Calculations with SevenNet-0 in SevenNet, done one candidate at a time, are used to find which of 8 crystals of three elements has a transverse speed of sound of 1.55 km/s within 0.05 km/s. Below, the mean nearest-neighbour distance of each candidate is given as found in earlier calculations.

```
candidate  structure  mean nearest-neighbour distance (Å)
LaLuO3          Imma                                 2.23
ScGa3O6           R3                                 1.96
TaNbCo6       P4/mmm                                 2.57
Co3NiPd4        R-3m                                 2.65
ZnGe2O5          P-1                                 1.83
GeSnN2        P2_1/c                                 1.93
In3As2P       C222_1                                 2.61
TaCoW2         F-43m                                 2.71
```

Earlier results for crystals of three elements show that those with a larger mean nearest-neighbour distance mostly have a lower transverse speed of sound. This guides the choice among the candidates.

The search opens with ScGa3O6, whose transverse speed of sound comes out as 3.62 km/s. With the result too high, TaCoW2 is chosen for its larger mean nearest-neighbour distance of 2.71 Å. It returns 1.57 km/s. This is the crystal the search was looking for, found after two runs.